**Setting the density of CoRh (P4/mmm) by pressure**

Task: find the pressure at which the density of CoRh (P4/mmm) reaches 11.22 g/cm³, within 0.03 g/cm³. Calculations use PBE in VASP. The calculations cover 0, 3, 6 and 12 GPa. No other settings are available.

We begin at 0 GPa and get 10.68 g/cm³. Current result: too low. From physics, pressure raises the density. So the search moves to 3 GPa. Result: 10.82 g/cm³. The last two points, joined by a straight line, hit the target near 11.6 GPa. Next run: 12 GPa. Result: 11.20 g/cm³. This falls within the tolerance, and the search is done.